Picking a crystal with a given density of states near the Fermi level from crystals of space group P2_1

Which of these 10 crystals of space group P2_1 reaches a density of states near the Fermi level of 0.29 states/eV per atom (within 0.01 states/eV per atom)? We check one candidate after another with PBE calculations in GPAW. We relaxed the structures with PBEsol first and then ran the calculations on them. Known mean atomic mass of the candidates:

```
candidate  mean atomic mass (u)
Al2CuPt                    78.1
Ni2SiGe                    54.5
CoPdGe2                    77.7
Pd2SiGe                    78.4
Pt2SiGe                   122.7
CoNiSiGe                   54.6
GaFe2P                     53.1
PdPtGe2                   111.7
CoRuSi2                    54.0
CoNiSi2                    43.4
```

For crystals of space group P2_1, earlier results suggest that the mean atomic mass and the density of states near the Fermi level tend to move in opposite directions: a higher mean atomic mass mostly means a lower density of states near the Fermi level. That guides which candidate to try.

Our first calculation is for CoNiSi2. The result is 0.40 states/eV per atom. That is too high. The next candidate, Ni2SiGe, has a higher mean atomic mass (54.5 u) and gives 0.37 states/eV per atom. A linear estimate based on the last two results lands at a mean atomic mass of about 84.1 u. The nearest remaining candidate, Pd2SiGe (78.4 u), gives 0.30 states/eV per atom. This crystal meets the target of 0.29 states/eV per atom within the tolerance, and the search ends.